# Data on HfRh3 (Cu3Au type): pressure and the resulting volume per atom

The volume per atom of HfRh3 (Cu3Au type) is to be brought to 14.483 Å³, within 0.030 Å³, by adjusting the pressure. Each setting is calculated with r2SCAN using GPAW 26.7.0. Calculations are available only at the following settings: 0, 4, 8 and 12 GPa.

At 8 GPa, the first run yields 14.701 Å³. Because pressure lowers the volume per atom, a value that is too high points the search towards 12 GPa, where the result is 14.492 Å³. The result agrees with the target of 14.483 Å³ within the tolerance, so the search stops here.